The task is to find, among 12 crystals of space group Fmm2, a crystal with a Young's modulus of 27.9 GPa, within 3.0 GPa. Candidates are calculated one after another with PBE in the unnamed plane-wave code.

The formation energy of each candidate is known from earlier calculations and is listed in the following table.

```
candidate,formation energy (eV/atom)
K3PSe2S2,-0.9342
Si4Ge3Sn,0.0612
GaIn3Sb2As2,-0.1716
Na3SbSe2S2,-0.7526
Na3PSe2S2,-0.8288
Si4GeSn3,0.1327
Al2Ga2SbAs3,-0.3372
Al2Ga2As3P,-0.4429
Ga3InSb2As2,-0.2024
Li3PSe2S2,-0.8338
Zn3CdTe2Se2,-0.5504
Mg6BiSbAs2,-0.4114
```

Among crystals of space group Fmm2, a higher formation energy has mostly been found together with a higher Young's modulus in earlier results. The search makes use of this.

Starting with Mg6BiSbAs2, the Young's modulus is found to be 48.2 GPa. This is too high, so a crystal with a lower formation energy is chosen next: Zn3CdTe2Se2, with a formation energy of -0.5504 eV/atom. It gives 54.9 GPa. Against expectation, the result for Zn3CdTe2Se2 is further from the target than before. Other factors besides the formation energy must play a role. We continue. Since the value lies above the target, Na3PSe2S2 follows, with its lower formation energy of -0.8288 eV/atom. It yields 27.3 GPa. With this value the target of 27.9 GPa is met within the tolerance, and this crystal is taken as the one sought.